Calculations with r2SCAN, carried out in VASP, were used to determine the pressure at which the lattice parameter c of CsLiAu2Cl6 (I-4m2) equals 10.540 Å within 0.040 Å. Results exist for the settings 0, 1.5, 3 and 4.5 GPa only. Intermediate settings were not computed.

The search begins at 0 GPa, where the result is 10.807 Å. As pressure usually shortens the lattice parameters, and the value obtained so far was too high, the search continued with 3 GPa. The result was 10.365 Å. From the last two points, a linear estimate puts the target at roughly 1.8 GPa. The nearest setting is 1.5 GPa, where the result is 10.548 Å. As the result falls within the tolerance, the search is complete.